The objective was a volume per atom of 30.975 Å³ (tolerance 0.050 Å³) for AlIn7Sb5P3 (P3m1), adjusted through the biaxial strain in the (0001) plane. Runs were done in VASP 6.6.1 with PBEsol. Runs were restricted to 0, +0.8, +1.6 and +2.4 %.

The search started at +0.8 %, which gave 30.655 Å³.

The last result was too low. The next setting, +1.6 %, was chosen on the side indicated by the fact that stretching a crystal usually gives it more volume. It gave 31.006 Å³. The result met the target of 30.975 Å³ within the tolerance, so no further runs were made.